The target is a density of 4.98 g/cm³ ± 0.02 g/cm³ for Se (P3_121). The biaxial strain in the (0001) plane is varied, and each setting is evaluated with PET-OMat-S+D3(BJ) in UPET 0.3.1. Runs can be carried out at -3, -1.5, 0, +1.5 and +3 % and at no other settings.

The first setting tested was 0 %, giving 5.19 g/cm³.
As the result is too high and stretching a crystal usually lowers its density, the search was moved accordingly. With +3 %, 4.97 g/cm³ was obtained.
This is within the tolerance of the target, and the search was ended after two runs.
Interpolation between the runs indicates that exactly 4.98 g/cm³ would be reached at about +2.86 %.